Selecting one of the crystals that contain magnesium by its minimum direct gap

Which of the 13 crystals that contain magnesium has a minimum direct gap within 0.1 eV of 1.0 eV? I calculated the candidates in turn with revPBE, using GPAW. Earlier calculations provide the mean nearest-neighbour distance for every candidate, as shown in the following table.

```json
[
  {"candidate": "MgSnSeS", "structure": "R3m", "mean nearest-neighbour distance (Å)": 2.79},
  {"candidate": "MgTe", "structure": "wurtzite", "mean nearest-neighbour distance (Å)": 2.84},
  {"candidate": "MgGeSeS", "structure": "R3m", "mean nearest-neighbour distance (Å)": 2.69},
  {"candidate": "MgZnO2", "structure": "R3m", "mean nearest-neighbour distance (Å)": 2.01},
  {"candidate": "Mg3SO2", "structure": "P-3m1", "mean nearest-neighbour distance (Å)": 2.28},
  {"candidate": "MgPbTeSe", "structure": "R3m", "mean nearest-neighbour distance (Å)": 2.97},
  {"candidate": "MgO", "structure": "zinc blende", "mean nearest-neighbour distance (Å)": 2.01},
  {"candidate": "MgZn2SeS2", "structure": "P3m1", "mean nearest-neighbour distance (Å)": 2.43},
  {"candidate": "MgAl2S4", "structure": "spinel", "mean nearest-neighbour distance (Å)": 2.45},
  {"candidate": "MgZnO2", "structure": "R-3m", "mean nearest-neighbour distance (Å)": 2.15},
  {"candidate": "NaMgAs", "structure": "P4/nmm", "mean nearest-neighbour distance (Å)": 2.83},
  {"candidate": "MgAl2C2", "structure": "P-3m1", "mean nearest-neighbour distance (Å)": 2.13},
  {"candidate": "MgPbSeS", "structure": "R3m", "mean nearest-neighbour distance (Å)": 2.81}
]
```

Among crystals that contain magnesium, a larger mean nearest-neighbour distance has generally gone together with a smaller minimum direct gap in earlier results. The selection here is guided accordingly.

The first candidate is MgO, with a calculated minimum direct gap of 3.5 eV. Since the result is above the target, I chose a crystal with a larger mean nearest-neighbour distance, namely MgPbTeSe (2.97 Å), which gave 1.0 eV. With this result, the crystal sought has been found, after two runs.